Selecting from crystals that contain scandium by formation energy

Our task is to find, among 11 crystals that contain scandium, a crystal whose formation energy is -1.926 eV/atom, within 0.090 eV/atom. Each candidate is calculated in turn with PBE, using ABINIT 10.8.3.

For each candidate, the table lists the mean nearest-neighbour distance from earlier calculations.

```
candidate  structure  mean nearest-neighbour distance (Å)
ScGaO3           R3c                                 1.97
ScAl2InO6      P-3m1                                 1.94
ScN        rock salt                                 2.26
ScNbSi2O8      I-4m2                                 1.71
ScInCdSe4       P222                                 2.62
ScInSnC2       P-4m2                                 2.43
Sc2AlBP4          Pm                                 2.24
ScBiO3           R3c                                 2.12
ScAlO3           R3c                                 1.93
Sc2GaInS6      P-3m1                                 2.54
ScGa2InO6         R3                                 2.02
```

Among crystals that contain scandium, a larger mean nearest-neighbour distance has mostly gone together with a higher formation energy in earlier results, and this guides our choice.

We begin with Sc2GaInS6, for which the calculation gives -1.043 eV/atom. Too high, then, and so the next candidate should have a smaller mean nearest-neighbour distance. We take ScN (2.26 Å) and find -1.936 eV/atom. The search is finished, since this crystal comes close enough to -1.926 eV/atom. It took two runs.